# Determination of the share of Se replaced by Te at which GeSnSe2 (Pmn2_1) attains a target lattice parameter b

The aim was to find the share of Se replaced by Te for which the lattice parameter b of GeSnSe2 (Pmn2_1) equals 11.5953 Å to within 0.0300 Å. To this end, rev-vdW-DF2 calculations were run with VASP 6.6.1. Only the settings 0, 25, 50, 75 and 100 % can be used for the runs.

The starting point was 25 %, for which 11.4935 Å was found. With the value below the target and only one run available, a second point was required. At 50 %, 11.5908 Å was obtained. This lies within the tolerance, and the search is ended.